# A target elastic constant C11 among crystals that contain iodine

We're looking among 14 crystals that contain iodine for one with an elastic constant C11 of 71 GPa, give or take 3 GPa. Each candidate is calculated with PBEsol in VASP 6.6.1, one after the other. So before starting, here is the mean nearest-neighbour distance of each candidate, as found in earlier calculations.

| candidate | mean nearest-neighbour distance (Å) |
|---|---|
| Ca2SbI (R-3m) | 3.145 |
| Li2CuI3 (P-3m1) | 2.872 |
| AgI (zinc blende) | 2.792 |
| TlGeI3 (cubic perovskite) | 3.100 |
| KI (rock salt) | 3.507 |
| LuBi2IO4 (P4/mmm) | 2.415 |
| Li6PIO5 (F-43m) | 1.876 |
| K5ICl4 (R-3m) | 3.175 |
| InAgI2 (I4/mcm) | 2.999 |
| Na3IO (Pm-3m) | 2.529 |
| Ca3AsI3 (Pm-3m) | 3.073 |
| LiIO3 (P6_3) | 1.881 |
| CuI (wurtzite) | 2.571 |
| AgBiPI (R3m) | 2.796 |

We can lean on what is known for crystals that contain iodine. There, those with a larger mean nearest-neighbour distance have mostly shown a lower elastic constant C11, and this guides the choice.

1. Let's begin with Li6PIO5. Its elastic constant C11 is 106 GPa.
2. The result is above the target, so we pick a crystal with a larger mean nearest-neighbour distance, namely LuBi2IO4 at 2.415 Å, and get 169 GPa.
3. The rule of thumb doesn't hold for LuBi2IO4: the result got further from the target, so other things matter besides the mean nearest-neighbour distance. Since that's too high, we look for a larger mean nearest-neighbour distance. For KI the mean nearest-neighbour distance is 3.507 Å, and the result is 30 GPa.
4. A linear estimate from the last two results points to a mean nearest-neighbour distance of roughly 3.185 Å. So we take K5ICl4, whose mean nearest-neighbour distance is 3.175 Å, and get 29 GPa.
5. Against what the rule of thumb suggests, K5ICl4 takes us further from the target, which shows the mean nearest-neighbour distance isn't the whole story. Since that's too low, we look for a smaller mean nearest-neighbour distance. For CuI the mean nearest-neighbour distance is 2.571 Å, and the result is 72 GPa.

That's close enough to 71 GPa: CuI comes out at 72 GPa, and we needed five runs.